Goal: find a crystal among 13 crystals of space group P-6m2 with a longitudinal speed of sound of 6.440 km/s ± 0.200 km/s. Each candidate gets its own r2SCAN run in the unnamed code.

The table lists the volume per atom of each candidate, known from previous calculations.

```
candidate	volume per atom (Å³)
TiAl2Rh	15.2
K2ZnCdSb2	33.1
Ni3Cu3Sn2	13.2
Nb2VCN2	10.3
W2MoN3	10.2
WP2	16.5
VW3N4	9.8
AlGaIn2O6	11.2
Ta4NbN5	10.8
TiNb2CN2	10.7
Mo2AsN	12.9
BaAlGa	30.0
Ta4NbP5	15.8
```

Past results on crystals of space group P-6m2 point one way. A larger volume per atom usually comes with a lower longitudinal speed of sound, and that helps decide what to try.

Candidate 1 is TiNb2CN2, with a longitudinal speed of sound of 8.439 km/s. The result is above the target, so the next candidate should have a larger volume per atom. WP2 has 16.5 Å³ and comes out at 5.804 km/s. A linear estimate from the two most recent results suggests a volume per atom of approximately 15.1 Å³. The nearest remaining candidate is TiAl2Rh, with 15.2 Å³, which yields 6.597 km/s. This result fits, so this crystal is the answer and the search ends.